The question addressed here is what share of Si replaced by Ge gives AlCo2Si2 (P-3m1) a density of 5.40 g/cm³, allowing a deviation of 0.08 g/cm³. It is answered by calculations with PET-OMat-S in UPET. Only the following settings can be computed: 0, 25, 50, 75 and 100 %.

The first run, at 75 %, gives 6.65 g/cm³. Being above the target, the first value does not by itself indicate how to proceed, so 50 % is tried next and gives 6.25 g/cm³.

Continuing beyond the last setting to 25 % gives 5.81 g/cm³, as the previous step had not gone far enough. From a linear estimate based on the last two runs, about 2 % is expected to give the target. The calculation is therefore run at 0 % and returns 5.36 g/cm³. This result is close enough to the target, within the stated tolerance, and the search ends at this point.